At which biaxial strain in the (100) plane does the density of YNi (Pnma) reach 6.245 g/cm³, within 0.005 g/cm³? Calculations with PBEsol in VASP are used to find it. Runs are possible at 0, +0.75, +1.5 and +2.25 % only.

The search begins at 0 %, which gives 6.344 g/cm³.

Value too high. The correction follows from the fact that stretching a crystal usually lowers its density, so +0.75 % is run next and gives 6.309 g/cm³.

A linear estimate from the last two runs puts the target near +2.12 %. The next run is at +2.25 %, the closest setting available, and gives 6.244 g/cm³.

This matches the target within tolerance. Three runs in total.

The runs are summarized below in the order in which they were performed.

| strain (%) | density (g/cm³) |
|---|---|
| 0 | 6.344 |
| 0.75 | 6.309 |
| 2.25 | 6.244 |